**Reaching a set volume per atom in Sb2Te (P-3m1) by changing the biaxial strain in the (0001) plane**

Target: a volume per atom of 30.4 Å³ for Sb2Te (P-3m1), with a tolerance of 0.1 Å³. We vary the biaxial strain in the (0001) plane and calculate each case with PBE+D3(BJ) in VASP. The settings we can actually compute are -1, -0.5, 0, +0.5 and +1 %, and no others.

At 0 % the result is 30.7 Å³.

The current value is too high, and stretching a crystal usually gives it more volume. So the next run uses -1 %. The result is 30.4 Å³. This is close enough to 30.4 Å³, within the tolerance. The search ends after two runs.